Choice of the pressure for a wanted maximum zone-centre phonon frequency without LO shift in In2Ge2O7 (Fd-3m)

The task is set for In2Ge2O7 (Fd-3m). At which pressure does its maximum zone-centre phonon frequency without LO shift come to 812.0 cm⁻¹, within 2.0 cm⁻¹? Calculations with PBEsol in VASP are used to answer this. No settings other than 0, 2, 4 and 6 GPa can be used for the runs.

The first run is made at 0 GPa. It gives 782.2 cm⁻¹. Too low a value was returned by the first run. That run had been made at an extreme setting. For this reason the remaining candidates all lie on one side, and 4 GPa is taken next. The result is 802.5 cm⁻¹. A straight line through the last two runs reaches the target at about 5.9 GPa. The nearest available setting is 6 GPa. It gives 812.4 cm⁻¹. With this, the tolerance is met after three runs. No further runs are made.